The task is to find the pressure that brings the band gap of H4SeC7 (Pbca) to 2.153 eV, within 0.030 eV, using LDA in CP2K 2026.2. One thing to keep in mind is that the structures were relaxed beforehand with a different method, HSE06+D3. Our options for the calculation are 0, 1, 2 and 4 GPa. Any answer has to be one of these.

Starting with 1 GPa, the result is 2.491 eV. That's too high, and from one run we can't tell which way to move, so the next run is at 4 GPa. It gives 2.141 eV. Here the result is inside the tolerance, and the search is done after two runs.